Worked example: tuning the minimum optical phonon frequency of Be (hcp) through the pressure

The task in this exercise is to find the pressure that brings the minimum optical phonon frequency of Be (hcp) to 515.55 cm⁻¹, to within 2.00 cm⁻¹, using PBEsol as implemented in VASP. Calculations are available only at the following settings: 0, 4, 8, 12 and 16 GPa.

Starting at 0 GPa, the calculation yields 472.20 cm⁻¹. Since the opening run sat at an end of the available settings and fell short of the target, the search can move in one direction only. The next candidate is 4 GPa, which yields 484.21 cm⁻¹.

A straight line through the last two runs reaches the target at about 14.4 GPa. The nearest available setting is 16 GPa, which gives 514.66 cm⁻¹. Since this result is within the tolerance of the target, no further run is needed.